Using PBEsol in ABINIT 10.8.3, we calculate the electron affinity of candidates from a set of 8 films that contain cadmium, one at a time, until one lies within 0.05 eV of 4.69 eV. For each candidate, the band gap is known from previous calculations:

```json
[
  {"candidate": "Cd2Pb3Te2S3(11-20)", "crystal structure": "R3m", "film": "8.4 Å", "band gap (eV)": 1.03},
  {"candidate": "CdSe(110)", "crystal structure": "zinc blende", "film": "17.2 Å", "band gap (eV)": 0.96},
  {"candidate": "Zn5Cd3Sn2O10(11-20)", "crystal structure": "–", "film": "8 Å, Sn at the surface", "band gap (eV)": 1.35},
  {"candidate": "Mg2Zn5Cd3O10(11-20)", "crystal structure": "–", "film": "8 Å, Mg at the surface", "band gap (eV)": 1.14},
  {"candidate": "Be4CdSe2S3(11-20)", "crystal structure": "R3m", "film": "3.6 Å", "band gap (eV)": 3.22},
  {"candidate": "CdHgS2(11-20)", "crystal structure": "R3m", "film": "4.1 Å", "band gap (eV)": 1.59},
  {"candidate": "Zn5Cd3Hg2O10(11-20)", "crystal structure": "–", "film": "8 Å, Hg at the surface", "band gap (eV)": 1.04},
  {"candidate": "ZnCdO2(11-20)", "crystal structure": "–", "film": "8 Å, Cd at the surface", "band gap (eV)": 0.73}
]
```

We can use a trend from earlier results here. For films that contain cadmium, those with a larger band gap mostly have a smaller electron affinity.

For Cd2Pb3Te2S3(11-20), the first crystal we try, the result is 3.81 eV.

Too low. We pick ZnCdO2(11-20), whose band gap is smaller at 0.73 eV, and obtain 5.06 eV.

The last two results give a linear estimate of about 0.82 eV for the band gap. Of the crystals still left, CdSe(110) is closest at 0.96 eV. Its result is 4.71 eV.

This is the one we were looking for, found after three runs.